The search covers 11 crystals that contain bismuth, with a target volume per atom of 15.570 Å³ and a tolerance of 0.800 Å³. The volume per atom of one candidate at a time is calculated with PBE in VASP 6.6.1.

Each candidate is listed below with its mean atomic mass, which is already known.

```
candidate    structure  mean atomic mass (u)
AuPt3Sn2Bi2       P3m1                   180
BiVO4            P-4m2                    54
HgSiBiN           P3m1                   113
LaGaBi2O6           R3                    72
La2TiBiO6       P4/mmm                    63
BiSb3Te4Se2         Pm                   124
Mn8Zn7RuBi8      Fm-3m                   111
La2Al3BiO9        Cmmm                    47
GeBiSbTe4        I-4m2                   131
Bi4P            I4/mmm                   173
Tl6BiSb5         P-4m2                   170
```

As a guide, earlier data on crystals that contain bismuth show that the volume per atom is mostly larger for those whose mean atomic mass is higher.

First, GeBiSbTe4 is calculated. Its volume per atom is 33.168 Å³. Too high. Moving to a lower mean atomic mass, the next candidate is La2Al3BiO9 (47 u), with a result of 11.018 Å³. A straight line through the last two results puts the target at a mean atomic mass of about 64 u. Of the remaining candidates, La2TiBiO6 comes nearest (63 u) and gives 15.097 Å³. This matches the target within the tolerance, so this crystal is the one sought.